For Si5Ge6Pb (P3m1), the task is to tune the pressure until the mean nearest-neighbour distance is 2.4206 Å, within 0.0008 Å. Each setting is calculated with PBEsol in the unnamed code. We can run the calculation at 0, 0.5, 1 and 1.5 GPa, but not at settings between these values.

The search begins at 0 GPa, with a result of 2.4263 Å.

Our current value was too high. Physics helps here: pressure usually brings the atoms closer together. That fixes the side of the next setting, 0.5 GPa, and the run there gave 2.4208 Å. The target is met at 0.5 GPa with 2.4208 Å. In total the search needed two runs.